### Finding the pressure that sets the lattice parameter c of GeSb2Te3Se (Imm2)

Task: find the pressure at which GeSb2Te3Se (Imm2) has a lattice parameter c of 11.9002 Å, within 0.0300 Å. The runs use r2SCAN in GPAW 26.7.0. The choice of setting is limited to 0, 1, 2 and 3 GPa.

The calculation at 0 GPa comes first. It gives 12.3120 Å.

At this point the value is too high. The next setting follows from a known fact: pressure usually shortens the lattice parameters. So we take 2 GPa. This gives 11.8973 Å. The value lies within the tolerance, so we stop.